This entry documents a search among 8 crystals that contain sodium for a formation energy of -1.82 eV/atom (tolerance 0.04 eV/atom), evaluating candidates individually with MACE-MPA-0 in MACE 0.3.16.

Each candidate's volume per atom has already been calculated. The values are given in the table below.

```
candidate           volume per atom (Å³)
Na3CuCl4 (P-43m)                    27.8
NaHfTiBiO6 (F-43m)                  12.8
Na3YBr6 (Fm-3m)                     36.1
Na2NbOsO6 (R-3)                     12.0
Na2La2SeO3 (Imm2)                   22.2
Na3BrCl2 (P-6m2)                    25.1
NaBiO2 (P2_1/m)                     19.8
NaNbO3 (Cmcm)                       12.4
```

The search draws on a tendency seen in earlier results for crystals that contain sodium, where those with a larger volume per atom mostly also have a higher formation energy.

The search starts with NaNbO3, which gives -2.57 eV/atom. Since the result is below target, Na3CuCl4 is chosen for its larger volume per atom of 27.8 Å³. It gives -1.50 eV/atom. A straight line through the last two results puts the target at a volume per atom of about 23.2 Å³. Of the remaining candidates, Na2La2SeO3 comes nearest (22.2 Å³) and gives -2.45 eV/atom. A linear estimate from the last two results places the target near a volume per atom of 25.9 Å³. The closest remaining candidate is Na3BrCl2, at 25.1 Å³, which yields -1.80 eV/atom. This value lies within the tolerance, which identifies the crystal sought. The search stops after four runs.